For ReB2 (P6_3/mmc), the strain along [1-100] under uniaxial stress is adjusted until the density comes to 12.51 g/cm³, within 0.02 g/cm³. The density is calculated with PET-OMat-S in UPET 0.3.1. Runs are available only at -2, -1, 0, +1 and +2 %.

At 0 %, the first run gives 12.55 g/cm³. So far the result is too high. Because stretching a crystal usually lowers its density, the search moved to +2 %. That run gave 12.36 g/cm³.

Since the target is between the results at 0 % and +2 %, the next run is at +1 %. It gives 12.45 g/cm³. The result for 0 % lies on one side of 12.51 g/cm³, and the result for +1 % lies on the other. No setting lies between 0 % and +1 %. Neither result is close enough. The nearer result belongs to 0 % and is 12.55 g/cm³. A linear estimate for the target setting is about +0.4 %.